Our question concerns Al3CoCu3 (Imm2): what biaxial strain in the (100) plane brings its mean nearest-neighbour distance to 2.4871 Å, give or take 0.0010 Å? To find out, we run PBEsol calculations in VASP. The calculations in this exercise can only be run at the following settings: 0, +0.75, +1.5 and +2.25 %.

As a starting point we take 0 %, and the result is 2.4787 Å.

Since the value is too low and stretching a crystal usually moves its atoms apart, there is no need to test settings on the other side. The next run, at +0.75 %, produces 2.4872 Å.

That is close enough to the target of 2.4871 Å, and the search stops after two runs.

Interpolated between the runs, the setting for exactly 2.4871 Å comes out at around +0.741 %.